The question was at which thickness of a film with (11-20) faces the band gap of CdTe (wurtzite) reached 2.195 eV, within 0.040 eV. It was answered with HSE06@PBE calculations in GPAW. Structural relaxation had been done beforehand with PBE. Runs were available for 4.7, 7, 9.4 and 11.7 Å, and only for these.

At 7 Å, the starting point, the result was 2.407 eV.

A second run was made at 11.7 Å, because the value was too high and one run did not show the direction. This run gave 2.033 eV.

With the target between the values at 7 Å and 11.7 Å, the setting 9.4 Å was chosen from between them. It gave 2.205 eV.

With this the target of 2.195 eV was met within the tolerance, and the search stopped.

The table below lists each run described above, in chronological order.

```
thickness (Å)  band gap (eV)
7                      2.407
11.7                   2.033
9.4                    2.205
```